This search goes through 9 crystals that contain niobium to find one whose density of states near the Fermi level is 0.73 states/eV per atom, within 0.03 states/eV per atom. Candidates are run one at a time with r2SCAN in the unnamed plane-wave code.

For each candidate, the volume per atom is already available from earlier calculations. The values are as follows.

```
candidate,structure,volume per atom (Å³)
ZrNb2C,P6_3/mmc,16.398
TiNbC2,P-3m1,11.321
NbP,Cmcm,15.451
Nb4CrN5,I4/mmm,10.448
Nb3W,Fm-3m,17.345
NbAlC,P4/nmm,13.068
Ta2NbCN2,Pm,11.671
Hf2NbAlN4,I-4m2,10.755
Nb3AlRu2,P4/mmm,16.278
```

To choose the next candidate, the workflow relies on earlier results for crystals that contain niobium: in these, a larger volume per atom mostly comes with a higher density of states near the Fermi level. First up is ZrNb2C, with a result of 0.94 states/eV per atom. That is too high, so the next candidate has a smaller volume per atom: NbP, with 15.451 Å³. It gives 0.48 states/eV per atom. The linear estimate from the last two results is a volume per atom of about 15.966 Å³. We take Nb3AlRu2, the nearest candidate left with 16.278 Å³, and obtain 0.67 states/eV per atom. At this point the search has run out of useful candidates. Based on what we have computed and on the rule we followed, the wanted crystal should have its volume per atom somewhere between 16.278 Å³ and 16.398 Å³. None of the remaining candidates does. The closest we came was Nb3AlRu2, with 0.67 states/eV per atom.